Here we go through 12 crystals of four elements, calculating the effective hole mass of one at a time with PBEsol in VASP 6.6.1, until one reaches 1.32 mₑ within 0.06 mₑ. For each candidate the band gap is already known from earlier calculations:

```
candidate	band gap (eV)
HfSiSn2O8 (P2/m)	2.046
CsKPtC2 (P2/m)	0.657
Si3GePb2C6 (P31m)	1.171
Tl2Ag2SnS4 (Ibam)	0.975
LuSc5Ta2O14 (C2)	3.360
Ca2CdC3N6 (C2/m)	2.931
Y2Sc5InN8 (C222)	0.386
MgZnCdO3 (Imm2)	0.713
MgPb2TeSe2 (P-3m1)	0.351
Ti2GeSnO8 (Cmm2)	1.566
Si2SnPbS6 (R3)	1.090
Mg4ScAlO7 (P6_3/mmc)	3.402
```

Among crystals of four elements, a larger band gap has in earlier results mostly gone with a larger effective hole mass, and we use this to pick the next candidate. We start with Ca2CdC3N6, which gives 1.08 mₑ. That falls short. A crystal with a larger band gap is next, namely Mg4ScAlO7 at 3.402 eV, giving 1.29 mₑ. This is the crystal we were after, which ends the search after two runs.